Calculations with rigid-ion Morse in LAMMPS are made one candidate at a time to find which of 11 films with (001) faces has a surface energy of 2.6 J/m², within 0.1 J/m².

Values of mean nearest-neighbour distance for all candidates are available from previous calculations:

```
candidate	crystal structure	film	mean nearest-neighbour distance (Å)
BaO(001)	rock salt	11.2 Å	2.751
MgO(001)	rock salt	10.5 Å	2.116
LiFeO2(001)	I4_1/amd	6.1 Å	1.998
GeO2(001)	rutile	5.8 Å	1.731
TiGeO4(001)	P2_1/c	7.4 Å	1.845
SnO2(001)	Pa-3	7.7 Å	1.992
CoO(001)	rock salt	16.7 Å	2.119
Li2O(001)	Pnma	11.7 Å	1.957
ZrTiO4(001)	P2/c	10.2 Å	1.935
ZrO2(001)	P2_1/c	5.3 Å	2.032
Al4SiO8(001)	C2/m	22.3 Å	1.726
```

The choice of candidates follows a trend seen in earlier results for films with (001) faces, where a larger mean nearest-neighbour distance mostly goes with a lower surface energy.

1. The calculation for ZrO2(001), chosen first, gives a surface energy of 2.2 J/m².
2. The result is too low. The next candidate, TiGeO4(001), has a smaller mean nearest-neighbour distance (1.845 Å) and gives 1.9 J/m².
3. With TiGeO4(001), the result moved away from the target instead of toward it. The mean nearest-neighbour distance evidently does not account for everything, and the search continues. With the result too low, the search turns to a smaller mean nearest-neighbour distance. Al4SiO8(001), with 1.726 Å, gives 2.6 J/m².

This matches the target within the tolerance, so this crystal is the one sought.